The task is to find the biaxial strain in the (001) plane at which the density of Ge3Sn2Se5 (C2/m) reaches 5.999 g/cm³, within 0.020 g/cm³. We answer this with PBEsol calculations in GPAW 26.7.0. The settings we are able to run are -2, -1, 0, +1 and +2 %, and no others.

Our starting point is 0 %, with a result of 6.048 g/cm³. The result so far is too high. Since stretching a crystal usually lowers its density, the next run uses +2 %, which gives 5.895 g/cm³. Drawing a straight line through the last two results, the target lies near +0.6 %. The nearest available setting, +1 %, gives 5.970 g/cm³. The search ends without a match. The results for 0 % and +1 %, which sit next to each other, bracket the target of 5.999 g/cm³, yet both miss it by more than the tolerance. +1 % is closer, at 5.970 g/cm³, and a linear estimate puts the target at about +0.6 %.